Searching crystals of space group R3m for a wanted band gap

Here we have 11 crystals of space group R3m, and we look for one with a band gap of 2.2 eV, within 0.1 eV. The band gap is calculated for one candidate at a time with LDA in CP2K 2026.2. Keep in mind that the structures were first relaxed with r2SCAN, and only then were the values calculated with another method.

For every candidate, the mean atomic mass is known in advance:

```
candidate  mean atomic mass (u)
Al2O3                      20.4
GaB4N5                     18.3
ScZn3InO6                  41.1
MoSi7C8                    24.3
Ga7As5P2                   66.0
Al2B3P5                    24.1
Ga5B2N7                    33.4
CuGePS                     49.8
In5Sb3P2                  100.1
Ti3Co7Mo3                  64.9
Si3Ge4C                    48.3
```

Earlier results for crystals of space group R3m show that those with a higher mean atomic mass mostly have a smaller band gap. We use this to guide our choice.

We begin with Si3Ge4C, and the result is 0.0 eV. We are below the target, which points to a lower mean atomic mass. The next candidate is Al2O3, with a mean atomic mass of 20.4 u, and it gives 4.2 eV. Following a straight line through the two latest results, we want a mean atomic mass near 33.7 u. Ga5B2N7, with 33.4 u, is the closest one left. It gives 2.5 eV. The linear estimate from the last two results is a mean atomic mass of about 35.7 u. Among those left, ScZn3InO6 is nearest at 41.1 u, and its result is 1.0 eV. Here the search comes to an end without a hit. To see why, look at the range: based on what we have computed and the rule behind the search, the mean atomic mass should sit between 33.4 u and 41.1 u. Every candidate still left lies outside it. Of the crystals we did compute, Ga5B2N7 came closest, with 2.5 eV.